Using the unnamed code with r2SCAN+D3(BJ), we search for the strain along [11-20] under uniaxial stress at which the volume per atom of SiTe2 (CdI2 type) equals 27.655 Å³ to within 0.020 Å³. We are restricted here to a fixed set of settings, namely -3, -1.5, 0, +1.5 and +3 %.

We start with +3 % and obtain 27.971 Å³. The result is too high. Physics helps with the next choice here: stretching a crystal usually gives it more volume. Following this, we move to +1.5 %, which gives 27.856 Å³.

If we draw a straight line through the last two results, it meets the target near −1.1 %. We therefore run at −1.5 %, the closest available setting, and obtain 27.650 Å³. This is within the tolerance, so the search ends here.

The following table gathers every run discussed so far, listed in the order in which they were performed.

| strain (%) | volume per atom (Å³) |
|---|---|
| 3 | 27.971 |
| 1.5 | 27.856 |
| −1.5 | 27.650 |